# Finding the shear strain between [001] and [100] that gives MgH2 (rutile) a target minimum direct gap

We want the minimum direct gap of MgH2 (rutile) to come to 5.152 eV, give or take 0.010 eV, and we look for the shear strain between [001] and [100] that does this. Each run is an r2SCAN calculation in VASP. We can only run the calculation at the following settings: 0, +2.25, +4.5 and +6.75 %.

At 0 %, the starting point, the result is 5.266 eV. The first run used a setting at one end of the range, and its value came out too high. That leaves only settings on one side, so the next run uses +2.25 %, which gives 5.232 eV. From the last two runs, a straight line suggests +7.5 %. We take the nearest available setting, +6.75 %, and obtain 5.042 eV. Drawing a straight line through the last two points, we expect the target at about +4.1 %. At +4.5 %, the nearest setting we can use, the result is 5.150 eV. That is within the tolerance, and the search ends here.

The following table summarises the runs discussed so far, from first to last.

| strain (%) | minimum direct gap (eV) |
|---|---|
| 0 | 5.266 |
| 2.25 | 5.232 |
| 6.75 | 5.042 |
| 4.5 | 5.150 |